# Electronic permittivity across crystals of space group Cm: a search for a target value

The target is an electronic permittivity of 3.74, with a tolerance of 0.20. We compute candidates from 9 crystals of space group Cm one after the other, using r2SCAN in the unnamed code. The following table gives the band gap of the candidates, as obtained in earlier calculations.

```
candidate,band gap (eV)
Ga4AsP3,1.77
MgCd5S6,1.89
B4AsP3,1.22
Al4AsP3,1.81
ScInO3,3.07
CuAg2Se2C3SN3,2.16
MgCdTe2,2.03
LaY3O6,4.50
CuAg2SeC3S2N3,2.25
```

Among crystals of space group Cm, a larger band gap has mostly gone together with a lower electronic permittivity in earlier results, and the search makes use of this.

1. The search opens with MgCdTe2. Its electronic permittivity is 6.04.
2. The result lies above the target. We move to a larger band gap and choose CuAg2SeC3S2N3 (2.25 eV), which yields 3.74.

The result lies within the tolerance. We take this crystal as the answer and end the search.